This entry tracks a search for the pressure that brings the lattice parameter c of Al2Ga2AsP3 (Pm) to 6.6965 Å, within 0.0030 Å, using PBEsol calculations in VASP 6.6.1. Calculations are available only at the following settings: 0, 0.5, 1, 1.5 and 2 GPa.

A first calculation at 2 GPa yields 6.6707 Å. The value so far is too low. Since pressure usually shortens the lattice parameters, the next setting to try is 1.5 GPa, which gives 6.6835 Å. A straight-line estimate through the last two runs lands at about 0.99 GPa. Since 1 GPa is the nearest available setting, that was run next, giving 6.6967 Å. That meets the target within the tolerance, which ends the search after three runs.